## Screening crystals that contain molybdenum by maximum lasting d-shell moment

Which of these 11 crystals that contain molybdenum reaches a maximum lasting d-shell moment of 0.182 μB? A miss of up to 0.010 μB is allowed. We compute the maximum lasting d-shell moment of one candidate after another, using PBEsol+DMFT in w2dynamics. Structural relaxation was done first, with r2SCAN, not with the method used for the values here. DMFT describes the paramagnet at 600 K. The table shows the maximum instantaneous d-shell moment for every candidate, taken from earlier calculations.

```
candidate    structure  max. instantaneous moment of a d shell (μB)
Sr4WMoO8          Cmmm                                          2.3
Mo6As5P          P-62m                                          1.7
InMo            P4/nmm                                          1.8
Zr2Mo2C3N         R-3m                                          1.8
NbMo              Cmmm                                          1.8
AlWMo2        P4_2/mmc                                          1.7
V3Mo              Cmcm                                          1.9
Ta2Mo3          I4/mmm                                          1.7
Ti2MoSi4Ge2       C222                                          1.7
AgPtMo2           Pmm2                                          1.8
Al4CuMo         I4/mmm                                          1.7
```

Among crystals that contain molybdenum, a larger maximum instantaneous d-shell moment mostly goes with a larger maximum lasting d-shell moment. We use this to choose the next candidate. Start with V3Mo. The calculated maximum lasting d-shell moment is 0.369 μB. The result is above the target. We move to Zr2Mo2C3N, with a smaller maximum instantaneous d-shell moment of 1.8 μB. Its result is 0.181 μB. That is the crystal we wanted. It took two runs.